The aim is to establish the strain along [010] under uniaxial stress for which the minimum direct gap of YAlGaN3 (P2_1) lies within 0.02 eV of 2.93 eV. To this end, runs at several settings were made with PBE in CP2K. Calculations can be performed only at the following settings: 0, +0.8, +1.6 and +2.4 %.

A first calculation at +1.6 % yields 2.82 eV. This is too low. Since a single run does not show in which direction to proceed, a second run is made at +0.8 %. It gives 2.71 eV. A straight line through the last two runs reaches the target at about +2.40 %. The nearest available setting is +2.4 %, which gives 2.93 eV. It agrees with the target of 2.93 eV within the tolerance, which concludes the search.